## Screening crystals that contain molybdenum for a specified volume per atom

Which of 10 crystals that contain molybdenum has a volume per atom of 13.5 Å³, within 0.2 Å³? To find out, the volume per atom was calculated for one candidate after another with r2SCAN+SOC in the unnamed code. For each candidate, the known mean atomic mass is shown in the table below.

\begin{tabular}{lr}
\hline
candidate & mean atomic mass (u) \\
\hline
Mo2C (Pbcn) & 68.0 \\
GaMo3 (Pm-3n) & 89.4 \\
TaMo3N4 (P-6m2) & 65.6 \\
Ti2CuMo (P4/mmm) & 63.8 \\
ZrMo3N4 (Cmmm) & 54.4 \\
VMoGe3As (Cm) & 73.3 \\
PdMoSi2 (P4/mmm) & 64.6 \\
TiMoN2 (P6\_3/mmc) & 43.0 \\
Ta5Mo3 (P4/mmm) & 149.1 \\
TaMo3N4 (P-3m1) & 65.6 \\
\hline
\end{tabular}

The choice of candidates was guided by earlier results for crystals that contain molybdenum, in which a higher mean atomic mass is mostly accompanied by a larger volume per atom. The search started with TaMo3N4 (P-6m2), giving a volume per atom of 10.2 Å³. The result falls short of the target, so VMoGe3As was chosen for its higher mean atomic mass (73.3 u). It gives 14.9 Å³. Based on a straight line through the last two results, the mean atomic mass needed is about 71.0 u. The closest remaining candidate is Mo2C (68.0 u), giving 12.4 Å³. The closest result obtained was 12.4 Å³, for Mo2C. According to the trend in the results and the guiding rule, a mean atomic mass between 68.0 u and 73.3 u would be needed, but no candidate left to try had a value in that range, and so the search was brought to an end at this point.